The question here is which pressure brings the lattice parameter c of YbMnReSb2 (P3m1) to 8.4127 Å within 0.0050 Å. It is answered with PBE calculations in VASP. The choice is limited to 0, 1, 2 and 4 GPa, because runs were possible only at these settings.

A first run at 0 GPa results in 8.4378 Å. Up to this point the value was too high. It is known that pressure usually shortens the lattice parameters, so the search moved to 1 GPa and obtained 8.4102 Å. This result, 8.4102 Å at 1 GPa, lies close enough to 8.4127 Å, and the search stops here.